Which of 11 crystals of space group Amm2 that contain phosphorus has a formation energy of -0.288 eV/atom, within a tolerance of 0.040 eV/atom? To answer this, the formation energy of individual candidates is calculated in turn with vdW-DF-cx in SIESTA.

Earlier calculations provide the volume per atom for every candidate. These values are collected below.

| candidate | volume per atom (Å³) |
|---|---|
| Li4SiPCN3 | 16.936 |
| In4Sb3P | 33.123 |
| Li4Si2PN3 | 17.173 |
| Ga4Sb3P | 27.338 |
| GaIn3Sb3P | 31.725 |
| Al2In2SbP3 | 25.403 |
| Li4PC2N3 | 15.189 |
| Ga2In2Sb3P | 30.155 |
| HfPN3 | 14.416 |
| TiPN3 | 12.944 |
| Ga2In2SbP3 | 25.503 |

The choice of candidates draws on earlier results for crystals of space group Amm2 that contain phosphorus, which indicate that a larger volume per atom mostly goes together with a higher formation energy.

1. As the first candidate, In4Sb3P is calculated, yielding a formation energy of -0.060 eV/atom.
2. This value is too high, so a crystal with a smaller volume per atom is considered next: Ga4Sb3P, whose volume per atom is 27.338 Å³. It gives -0.142 eV/atom.
3. A straight line through the last two results places the target at a volume per atom of about 17.038 Å³. Of the remaining candidates, Li4SiPCN3 comes nearest, with 16.936 Å³, and it gives -0.367 eV/atom.
4. This value is too low, so a crystal with a larger volume per atom is considered next: Li4Si2PN3, whose volume per atom is 17.173 Å³. It gives -0.323 eV/atom.

With this result, the crystal sought has been found, the target of -0.288 eV/atom having been met after four runs.